Finding a crystal with a set formation energy among crystals that contain magnesium

Search over 14 crystals that contain magnesium for a formation energy of -2.23 eV/atom, to within 0.07 eV/atom. Calculations: PBE in VASP 6.6.1, one crystal at a time. Earlier calculations already give the mean nearest-neighbour distance of every candidate. Listed below.

| candidate | mean nearest-neighbour distance (Å) |
|---|---|
| SrMgI4 (R-3m) | 3.0281 |
| MgCd3O4 (Pm-3m) | 2.3461 |
| Mg4Cu3O7 (R-3m) | 2.1151 |
| MgHfCu2O4 (P-6m2) | 2.0642 |
| MgZn4Te4Se (Imm2) | 2.6457 |
| MgZnO2 (P4/mmm) | 2.1450 |
| Mg3Cd4Te6Se (R3m) | 2.8002 |
| Mg3CdNi2Te6 (Pm) | 2.6704 |
| MgZn3Te2S2 (P3m1) | 2.4971 |
| MgCdSeS (Cm) | 2.5251 |
| Mg2Zn3Hg3S8 (P3m1) | 2.4395 |
| MgAl4 (I4/mmm) | 2.8671 |
| Ba3Mg2ZnB3O9F3 (R3) | 1.7658 |
| Mg2Ga2O5 (P2_1/m) | 1.8876 |

In earlier results for crystals that contain magnesium, a higher formation energy was mostly found together with a larger mean nearest-neighbour distance. This steers the choice.

1. For Mg3CdNi2Te6, taken first, the calculated formation energy is -0.42 eV/atom.
2. Too high, so next a crystal with a smaller mean nearest-neighbour distance: Mg2Ga2O5 (mean nearest-neighbour distance 1.8876 Å), which gives -2.23 eV/atom.

This crystal meets the target of -2.23 eV/atom. Search ended after two runs.